## Screening films with (110) faces that contain chlorine for a chosen electron affinity

We have 12 films with (110) faces that contain chlorine, and we want the one whose electron affinity comes to 4.110 eV, give or take 0.100 eV. Each candidate gets its own PBEsol calculation in GPAW.

From earlier calculations, we already know the mean nearest-neighbour distance of each candidate:

```json
[
  {"candidate": "Li3ICl2(110)", "crystal structure": "I4/mmm", "film": "13.7 Å", "mean nearest-neighbour distance (Å)": 2.52},
  {"candidate": "CuCl(110)", "crystal structure": "zinc blende", "film": "13.1 Å", "mean nearest-neighbour distance (Å)": 2.24},
  {"candidate": "AgCl(110)", "crystal structure": "rock salt", "film": "9.6 Å", "mean nearest-neighbour distance (Å)": 2.66},
  {"candidate": "LiAgCl2(110)", "crystal structure": "P4/mmm", "film": "13.3 Å", "mean nearest-neighbour distance (Å)": 2.60},
  {"candidate": "RbCl(110)", "crystal structure": "CsCl type", "film": "16.5 Å", "mean nearest-neighbour distance (Å)": 3.34},
  {"candidate": "NaLiCl2(110)", "crystal structure": "P4/mmm", "film": "8.1 Å", "mean nearest-neighbour distance (Å)": 2.58},
  {"candidate": "Cs2HfCl6(110)", "crystal structure": "Fm-3m", "film": "10.9 Å", "mean nearest-neighbour distance (Å)": 2.69},
  {"candidate": "PbCl2(110)", "crystal structure": "fluorite", "film": "9.8 Å", "mean nearest-neighbour distance (Å)": 2.77},
  {"candidate": "KCl(110)", "crystal structure": "CsCl type", "film": "7.9 Å", "mean nearest-neighbour distance (Å)": 3.20},
  {"candidate": "Cs5Cl3F2(110)", "crystal structure": "–", "film": "14 Å, F at the surface", "mean nearest-neighbour distance (Å)": 3.23},
  {"candidate": "CsRbCl2(110)", "crystal structure": "P4/mmm", "film": "6.7 Å", "mean nearest-neighbour distance (Å)": 3.28},
  {"candidate": "Na3Li3I2Cl4(110)", "crystal structure": "P2/m", "film": "10.4 Å", "mean nearest-neighbour distance (Å)": 2.49}
]
```

For films with (110) faces that contain chlorine, earlier results suggest that a larger mean nearest-neighbour distance mostly goes with a smaller electron affinity. That tells us which candidate to try.

The first candidate is Na3Li3I2Cl4(110), which gives 2.535 eV. With the value below the target, CuCl(110) is tried next for its smaller mean nearest-neighbour distance of 2.24 Å. The result is 4.169 eV. So CuCl(110) is our crystal, with 4.169 eV, close enough to 4.110 eV. We needed two runs.